At which strain along [0001] under uniaxial stress does the transverse strain of CoPd (P3m1) come to −0.64 %, within 0.07 %? I settle this with EAM calculations in LAMMPS. My calculations are restricted to the settings -2.4, -1.2, +1.2 and +2.4 %, so I cannot evaluate any value in between.

My first calculation is at −1.2 %, with a result of 0.35 %. The last run left the value too high. Given that a crystal that is stretched in one direction usually shrinks across it, the next setting should be +2.4 %. With it I get −0.62 %. The target of −0.64 % is reached at +2.4 %, with −0.62 %. This concludes the search after two runs.